Target: volume per atom of 15.625 Å³ for NiAu3 (Cu3Au type), within 0.010 Å³. Setting to vary: strain along [110] under uniaxial stress. Calculations with EAM in LAMMPS 22 Jul 2025. The available settings are -1.5, 0, +1.5 and +3 %. Nothing in between can be run.

Run 1, at 0 %, gives 15.592 Å³.

Value too low at this point. Stretching a crystal usually gives it more volume, so we try +1.5 % next. The run gives 15.644 Å³. There is no setting that works. 0 % gives a result on one side of 15.625 Å³, +1.5 % on the other. Both are outside the tolerance. We keep +1.5 %, with 15.644 Å³, as the closest. Between the two, a straight line reaches the target at about +1.0 %.